This part of the report searches 8 crystals that contain zinc for one with a minimum optical phonon frequency of 32 cm⁻¹, within 3 cm⁻¹, and the minimum optical phonon frequency of each candidate is calculated in turn with revPBE+D3 in SIESTA. For each candidate, the mean atomic mass is already known, as shown in the table below.

```json
[
  {"candidate": "Zn2CdTe3", "structure": "C222_1", "mean atomic mass (u)": 104.3},
  {"candidate": "MgZn2Te2Se", "structure": "P3m1", "mean atomic mass (u)": 81.5},
  {"candidate": "ZnS", "structure": "wurtzite", "mean atomic mass (u)": 48.7},
  {"candidate": "ZnSe", "structure": "wurtzite", "mean atomic mass (u)": 72.2},
  {"candidate": "Zn2SeS", "structure": "P-4m2", "mean atomic mass (u)": 60.4},
  {"candidate": "Zn3TeSeS", "structure": "P3m1", "mean atomic mass (u)": 72.5},
  {"candidate": "MgZnO2", "structure": "Pmn2_1", "mean atomic mass (u)": 30.4},
  {"candidate": "ZnO", "structure": "wurtzite", "mean atomic mass (u)": 40.7}
]
```

Since earlier results for crystals that contain zinc show that a higher mean atomic mass generally comes with a lower minimum optical phonon frequency, this was used as a guide in the search.

The search begins with Zn2CdTe3, for which the calculation gives 22 cm⁻¹.

This is too low, so the next candidate should have a lower mean atomic mass: MgZn2Te2Se, with a mean atomic mass of 81.5 u, which gives 32 cm⁻¹.

That is within the tolerance, which identifies this crystal as the one being searched for.